## Setting the maximum zone-centre phonon frequency without LO shift of ZrPtGe (half-Heusler) by strain along [110] under uniaxial stress

Which strain along [110] under uniaxial stress gives ZrPtGe (half-Heusler) a maximum zone-centre phonon frequency without LO shift of 219.8 cm⁻¹? A deviation of up to 0.5 cm⁻¹ is accepted. The maximum zone-centre phonon frequency without LO shift is calculated with PBEsol in Quantum ESPRESSO 7.5. Calculations can be done for -3, -2, -1 and 0 % and for no other setting.

The first setting tried is 0 %. It yields 212.3 cm⁻¹. The result is too low, and the first run sat at the edge of the range. So only one direction is left. Running -2 % gives 218.7 cm⁻¹.

The step helped but fell short. Continuing to -3 % gives 221.4 cm⁻¹. The search ends without a match. The target, 219.8 cm⁻¹, lies between the results for -3 % and -2 %, and both miss the tolerance. Closest: -2 %, giving 218.7 cm⁻¹. Linear interpolation puts the target near -2.4 %.